For LaAgSO (P3m1), the question is which biaxial strain in the (0001) plane yields a volume per atom of 22.189 Å³, within 0.060 Å³. The answer is sought through PBE calculations performed with VASP. The admissible settings are limited to -1.6, -0.8, 0, +0.8 and +1.6 %.

The search begins at -0.8 %, which gives 22.053 Å³. At this stage the result is too low. It is known that stretching a crystal usually gives it more volume. The search therefore moves to +0.8 %, where the value is 22.655 Å³. The results at -0.8 % and +0.8 % enclose the target. The next run, at 0 %, gives 22.355 Å³. Between -0.8 % and 0 %, two neighbouring settings, the result passes through the target of 22.189 Å³. Neither setting, however, gives a value within the tolerance, so the search finds no match. The nearest value is 22.053 Å³, obtained with -0.8 %. Interpolating linearly gives an estimate of about -0.44 % for the target.